Reaching a set band gap in Zn3Cd2Se2S3 (R3m) by changing the strain along [0001] under uniaxial stress

Target: a band gap of 1.283 eV for Zn3Cd2Se2S3 (R3m), with a tolerance of 0.010 eV. We vary the strain along [0001] under uniaxial stress and calculate each case with PBEsol in VASP 6.6.1. The settings we can actually compute are -3, -1.5, 0, +1.5 and +3 %, and no others.

The first run, at 0 %, gives 1.171 eV. That is too low. One run does not tell us which way to go, so we try -3 % next and get 1.285 eV. This is close enough to 1.283 eV, within the tolerance. The search ends after two runs. Between the runs, a setting of about -2.95 % would hit 1.283 eV exactly.